You wanted to know at which pressure Li2S (antifluorite) has a transverse speed of sound of 4.462 km/s, to within 0.005 km/s. I ran PBEsol in Quantum ESPRESSO at several settings to find out. Keep in mind that the calculations can only be done at 0, 3, 6 and 12 GPa.

At 6 GPa, the first result was 4.556 km/s. Since the value was too high and a single run gives no direction, I tried 12 GPa next and got 4.558 km/s. That went the wrong way, so I tried 0 GPa, on the other side. It gave 4.464 km/s. With that, the target of 4.462 km/s is met within the tolerance, and the search is done.